The task: find the biaxial strain in the (001) plane at which the volume per atom of ZnO (rock salt) comes to 9.615 Å³, within 0.009 Å³. The runs use PET-MAD-S 1.6+D3(BJ) in UPET. The choice of settings is fixed. Calculations can be done at -1, -0.5, 0, +0.5 and +1 %, and at no other values.

First try: 0 %. This gives 9.566 Å³.
We know that stretching a crystal usually gives it more volume. The current value is too low. This points to +1 % as the next setting. The result is 9.655 Å³.
A straight line through the last two runs reaches the target near +0.55 %. The closest available setting is +0.5 %. It gives 9.610 Å³.
This is within the tolerance. The search ends.

Below, the same runs are shown as a table, from first to last.

```
strain (%)  volume per atom (Å³)
0                          9.566
1                          9.655
0.5                        9.610
```